# The biaxial strain in the (0001) plane at which SiO2 (P3_121) attains a given mean nearest-neighbour distance

Calculations with BKS in LAMMPS 22 Jul 2025 serve to find the biaxial strain in the (0001) plane at which the mean nearest-neighbour distance of SiO2 (P3_121) equals 1.594 Å within 0.001 Å. Calculations are available only at -2.4, -1.2, 0, +1.2 and +2.4 %.

The initial run at +2.4 % yields 1.600 Å. The result is too high, and because stretching a crystal usually moves its atoms apart, the search moves to +1.2 %, where the value is 1.598 Å.

A straight line through the last two runs reaches the target at about -1.2 %. The nearest available setting, -1.2 %, gives 1.594 Å. The search thus ends after three runs, the target of 1.594 Å being met within the tolerance.